# A search over strain along [100] under uniaxial stress for a target net spin moment per atom of MnFeNiPt (Pmmm)

We want to find the strain along [100] under uniaxial stress at which the net spin moment per atom of MnFeNiPt (Pmmm) reaches 1.779 μB, within 0.004 μB. To answer this, we run calculations with PBE in FLEUR. The calculations are possible at -3, -1.5, 0, +1.5 and +3 % and at no other setting.

We start at 0 % and obtain 1.792 μB. The value lies above the target. Since a single run does not tell us the direction, we try +1.5 % next and obtain 1.770 μB. Settings 0 % and +1.5 % sit next to each other, and their results enclose 1.779 μB. Neither one is close enough, so the search ends without a match. The nearest result comes from +1.5 % (1.770 μB). Interpolating linearly between them gives about +0.9 %.